Screening of cadmium-doped crystals for a given substitution energy

The aim was to find which of 13 cadmium-doped crystals has a substitution energy of −0.4 eV, within 0.1 eV. Candidates were calculated one after another using PET-OMAD-S in UPET.

The table below lists the change in volume per atom of each candidate, taken from earlier calculations.

| candidate | crystal structure | defect | change in volume (%) |
|---|---|---|---|
| LiPdPt6 | P4/mmm | Cd-doped, cell of 32 atoms | 1.686 |
| NbZn3 | Cu3Au type | Cd-doped, cell of 32 atoms | 1.350 |
| LaPtSb | half-Heusler | Cd-doped, cell of 24 atoms | 0.258 |
| Au5Sb | R32 | Cd-doped, cell of 24 atoms | −1.215 |
| Ag3Bi | Cu3Au type | Cd-doped, cell of 32 atoms | −1.448 |
| Ta2Ag2Te3S3 | Amm2 | Cd-doped, cell of 30 atoms | 0.683 |
| Ti6AuIr | Pm-3 | Cd-doped, cell of 32 atoms | 0.737 |
| In3Ni2 | P-3m1 | Cd-doped, cell of 30 atoms | −0.192 |
| In3Pd2 | P-3m1 | Cd-doped, cell of 30 atoms | −0.152 |
| LiScSn | half-Heusler | Cd-doped, cell of 24 atoms | 2.206 |
| Ga3Sb2As | P3m1 | Cd-doped, cell of 24 atoms | 1.226 |
| AlAs | rock salt | Cd-doped, cell of 32 atoms | 1.414 |
| RuBiO3 | R3c | Cd-doped, cell of 30 atoms | −0.690 |

The search is guided by a trend seen in earlier results for cadmium-doped crystals. In these, a larger change in volume per atom is mostly accompanied by a higher substitution energy.

For the first candidate, Cd-doped LiScSn, the substitution energy came out as 0.2 eV. To lower the result, the next candidate needed a smaller change in volume per atom. Cd-doped Ga3Sb2As, with 1.226 %, gave 0.8 eV. For Cd-doped Ga3Sb2As, the result went in the wrong direction. The change in volume per atom alone therefore does not settle the outcome. Since the value was above the target, we chose a crystal with a smaller change in volume per atom. The choice was Cd-doped RuBiO3, at −0.690 %, which gave 0.2 eV. The last result exceeded the target. We therefore moved to a smaller change in volume per atom and calculated Cd-doped Ag3Bi (−1.448 %), obtaining −0.3 eV. It is therefore the crystal that was looked for. The search required four runs.